At which share of Ge replaced by Si does the maximum zone-centre vibration frequency of TiPtGe (half-Heusler) reach 363.41 cm⁻¹, within 2.00 cm⁻¹? Calculations with PBEsol in VASP 6.6.1 answer this. The choice of setting is limited to 0, 25, 50, 75 and 100 %.

At 50 %, the first run gives 357.06 cm⁻¹. This is too low. One run does not show which way to go. So a second run is made at 25 %. It gives 340.42 cm⁻¹. That step went the wrong way. A run at 100 %, on the other side, gives 369.60 cm⁻¹. The last two runs give a straight line. It reaches the target at about 84 %. We run at 75 %, the nearest setting, and get 362.85 cm⁻¹. This meets the target 363.41 cm⁻¹. No further runs are needed.